This section determines the strain along [110] under uniaxial stress at which TiNbRu2 (P4/mmm) attains a volume per atom of 14.68 Å³, within 0.01 Å³, using PBEsol calculations carried out in GPAW. Calculations are available at -2.25, -1.5, -0.75 and 0 % and at no other settings.

We begin at -0.75 %, where the calculation yields 14.71 Å³.
With the current result too high, the next step follows from the fact that stretching a crystal usually gives it more volume. That step is -1.5 %, and its value is 14.68 Å³.
This lies within the tolerance of the target, and the search ends after two runs.